This search looks among 11 films with (10-10) faces that contain oxygen for a work function of 3.62 eV within 0.10 eV. Candidates are taken one by one, and each is calculated with r2SCAN in the unnamed plane-wave code.

The following table collects the mean nearest-neighbour distance of the candidates, as obtained in earlier calculations.

| candidate | crystal structure | film | mean nearest-neighbour distance (Å) |
|---|---|---|---|
| Cr2CuAg3O4(10-10) | – | 10 Å, Cu at the surface | 2.0127 |
| Ti2O(10-10) | CdI2 type | 15.5 Å | 2.0986 |
| CrAg2O2(10-10) | P-3m1 | 10.1 Å | 2.0444 |
| NaCr2Ag3O4(10-10) | – | 10 Å, Na at the surface | 2.0350 |
| Ti3S2O(10-10) | – | 8 Å, O at the surface | 2.2914 |
| Mg2CdO3(10-10) | P-3m1 | 8.1 Å | 1.9915 |
| Ta2NbO6(10-10) | P-3m1 | 12.6 Å | 1.9685 |
| AlAgO2(10-10) | R-3m | 5.8 Å | 1.8880 |
| Y2CO(10-10) | R-3m | 4.0 Å | 2.1805 |
| ZrO(10-10) | P-62m | 12.1 Å | 2.1831 |
| CoPdO2(10-10) | R-3m | 5.0 Å | 1.8573 |

Among films with (10-10) faces that contain oxygen, a larger mean nearest-neighbour distance has mostly gone with a smaller work function in earlier results. This guides which candidate to try next.

Ta2NbO6(10-10) is the first candidate. Its result is 4.13 eV. The value is too high. NaCr2Ag3O4(10-10), whose mean nearest-neighbour distance is larger at 2.0350 Å, comes next and gives 3.06 eV. A linear estimate from the last two results places the target near a mean nearest-neighbour distance of 2.0002 Å. The nearest remaining candidate is Mg2CdO3(10-10) (1.9915 Å), which yields 3.67 eV. This crystal therefore meets the target of 3.62 eV, and the search is complete.